Which of 11 crystals of two elements has a minimum direct gap of 1.251 eV, within 0.200 eV? To answer this, I calculated the minimum direct gap of one candidate after another with LDA in GPAW 26.7.0. The crystal structures had been relaxed with PBEsol before these calculations. The mean atomic mass of each candidate is already known and is listed in the following table.

\begin{tabular}{lr}
\hline
candidate & mean atomic mass (u) \\
\hline
InI (Cmcm) & 121 \\
SiO2 (P6\_222) & 20 \\
FeS2 (Pnnm) & 40 \\
TeO2 (P4\_12\_12) & 53 \\
Sn3N4 (P31c) & 59 \\
Si2Sn (Pm) & 58 \\
MgH2 (rutile) & 9 \\
BeS (rock salt) & 21 \\
GeO2 (P4\_2/mnm) & 35 \\
Al2Te3 (R3) & 87 \\
SnO2 (Imma) & 50 \\
\hline
\end{tabular}

Earlier results for crystals of two elements show that those with a higher mean atomic mass mostly have a smaller minimum direct gap. I used this to guide the choice of the next candidate. The first candidate is Si2Sn, whose minimum direct gap comes out as 0.176 eV. Since the result falls short of the target, the next candidate has a lower mean atomic mass. I took GeO2 (35 u) and obtained 1.470 eV. From a linear estimate based on the last two results, the target corresponds to a mean atomic mass near 39 u. The closest remaining candidate is FeS2, with 40 u. Its result is 1.202 eV. This crystal is therefore the one I was looking for.